## The biaxial strain in its plane at which LaI2 (single layer) reaches a given mean nearest-neighbour distance

The task is to find the biaxial strain in its plane at which LaI2 (single layer) has a mean nearest-neighbour distance of 3.47 Å, within 0.01 Å. The runs use PW91 in SIESTA 5.4.2. The calculations can be done at 0, +0.8, +1.6 and +3.2 % and at no other setting.

At +0.8 %, the first run gives 3.42 Å. Because stretching a crystal usually moves its atoms apart and the current value is too low, the next setting to try is +1.6 %. This yields 3.44 Å. From the last two runs, a straight line puts the target at about +2.80 %. At +3.2 % the value is 3.47 Å. This lies within the tolerance. The search ends.